This search identifies, among 12 crystals of space group P3m1, a crystal whose band gap equals 2.6 eV within 0.1 eV, calculating one candidate at a time (PBEsol, FLEUR). All crystal structures had been relaxed with PBE prior to these calculations. For guidance, the mean atomic mass of each candidate is listed:

| candidate | mean atomic mass (u) |
|---|---|
| CuPtIr | 150.28 |
| Al2SbAs | 62.66 |
| Ga3SbAsP | 72.80 |
| ZnCdHgTe3 | 126.86 |
| LuScO3 | 53.58 |
| Al3Ga2In3N8 | 42.31 |
| Hf2TiCN2 | 74.15 |
| ZnCd2Te2S | 96.24 |
| Cu2AgSn | 88.42 |
| NaBiTe2 | 121.79 |
| ZnBeS2 | 34.63 |
| AlB3N4 | 14.43 |

The choice is guided by earlier results for crystals of space group P3m1: those with a higher mean atomic mass mostly have a smaller band gap.

Al3Ga2In3N8 is tried first, with a band gap of 0.5 eV. Since the value lies below the target, we turn to AlB3N4, whose mean atomic mass is lower at 14.43 u. It gives 3.4 eV. Joining the last two results by a straight line gives a mean atomic mass of about 22.12 u for the target. ZnBeS2, with 34.63 u, is nearest and gives 3.0 eV. The search ends without a match. The results so far and the guiding rule place the wanted mean atomic mass between 34.63 u and 42.31 u, but no untried candidate falls in this interval. The closest result is that of ZnBeS2, at 3.0 eV.